The question: at which biaxial strain in the (001) plane does the minimum direct gap of Si3Ge3N8 (C2) reach 3.117 eV, within 0.020 eV? We answer it with PBEsol calculations in Quantum ESPRESSO. Runs are possible only at -1.6, -0.8, 0, +0.8 and +1.6 %.

At 0 %, the first run gives 3.034 eV. This is too low. One run does not show which way to go. So a second run is made at +0.8 %. It gives 2.939 eV. The linear estimate from the last two runs is about −0.70 %. We take −0.8 %, the closest available setting. The result is 3.104 eV. That is close enough to 3.117 eV. We stop here.

All runs so far are collected in the table below, in order.

| strain (%) | minimum direct gap (eV) |
|---|---|
| 0 | 3.034 |
| 0.8 | 2.939 |
| −0.8 | 3.104 |